The pressure is sought at which the density of PbTiO3 (P4mm) comes to 8.2 g/cm³, to within 0.1 g/cm³. Runs use PET-MAD-S 1.6 with UPET 0.3.1. Calculations are available only at 0, 4, 8 and 12 GPa.

At 0 GPa, the starting point, the result is 7.7 g/cm³. The value so far is too low. Since pressure raises the density, the next run uses 8 GPa, which gives 8.5 g/cm³. The last two results, joined by a straight line, point to about 5.0 GPa. At 4 GPa, the nearest setting, the result is 8.2 g/cm³. The run at 4 GPa gives 8.2 g/cm³, which meets the target of 8.2 g/cm³.

The table below gives every run in the order it was made.

| pressure (GPa) | density (g/cm³) |
|---|---|
| 0 | 7.7 |
| 8 | 8.5 |
| 4 | 8.2 |